Search for a specified effective electron mass among crystals that contain aluminium

Among 10 crystals that contain aluminium, a crystal with an effective electron mass of 0.38 mₑ within 0.01 mₑ is sought. The effective electron mass is obtained for one candidate after another from PBEsol calculations in Quantum ESPRESSO. For each candidate, the band gap is already known from previous calculations and is listed below.

| candidate | structure | band gap (eV) |
|---|---|---|
| Al2Ga2B3As7 | I-4m2 | 0.556 |
| InAlSb2 | Pmn2_1 | 0.446 |
| AlIn7AsP7 | Pm | 0.568 |
| YSc4AlGaN7 | Cm | 0.307 |
| AlGaInAs3 | Imm2 | 0.434 |
| YScAl2N4 | P4/mmm | 0.374 |
| Al3In2As2P3 | R3m | 1.287 |
| Al2Ge2O7 | C2/c | 3.536 |
| AlB2BiO6 | C2 | 4.078 |
| AlGa3SbAs3 | Pmm2 | 0.303 |

For crystals that contain aluminium, earlier results indicate that the effective electron mass is mostly larger where the band gap is larger. This trend is used to select the next candidate. The initial candidate is AlGa3SbAs3, which gives 0.03 mₑ. With the result too low, a candidate with a larger band gap is selected, namely Al3In2As2P3 at 1.287 eV. It yields 0.35 mₑ. Since the result falls short of the target, the next candidate should have a larger band gap. This is Al2Ge2O7 (3.536 eV), which gives 0.38 mₑ. This crystal meets the target of 0.38 mₑ within the tolerance and is the one sought.